Among 12 crystals that contain sulfur, I'm looking for one whose density of states near the Fermi level comes to 0.41 states/eV per atom, within 0.02 states/eV per atom. Method: PW91 in FLEUR MaX-R8.1, one candidate per run. The crystal structures were relaxed with PBE+D3(BJ) beforehand.

The mean atomic mass is already known for each candidate:

```
candidate         mean atomic mass (u)
TaMoSeS3 (P3m1)                     75
NbWSe2S2 (Cm)                       83
TaMoS4 (Pm)                         68
ReSnS4 (P-6m2)                      72
ReWS4 (P-6m2)                       83
VSnSeS3 (P3m1)                      57
TaSeS (P-6m2)                       97
TiSnSe2S2 (P2/m)                    65
ReSeS (P-6m2)                       99
ReMoSeS3 (P3m1)                     76
NbSnSeS3 (P3m1)                     64
Re2SeS3 (P3m1)                      91
```

Guide for the choice: in earlier results for crystals that contain sulfur, those with a higher mean atomic mass mostly also have a higher density of states near the Fermi level.

ReSnS4 goes first and comes out at 0.38 states/eV per atom.

Too low. Going to a higher mean atomic mass, I picked TaMoSeS3 (75 u), which gives 0.41 states/eV per atom.

TaMoSeS3 meets the target of 0.41 states/eV per atom with 0.41 states/eV per atom, after two runs.